We search for the strain along [100] under uniaxial stress that brings the density of Pb3SeS2 (Immm) to 7.914 g/cm³ within 0.004 g/cm³, using PBEsol in the unnamed plane-wave code. The available runs cover -1.5, -0.75, 0, +0.75 and +1.5 % and no settings in between.

Starting at 0 %, the result is 7.954 g/cm³.

The current result is too high, and stretching a crystal usually lowers its density. The search therefore tries +1.5 % next and obtains 7.912 g/cm³.

That meets the target of 7.914 g/cm³ within the tolerance, and the search stops.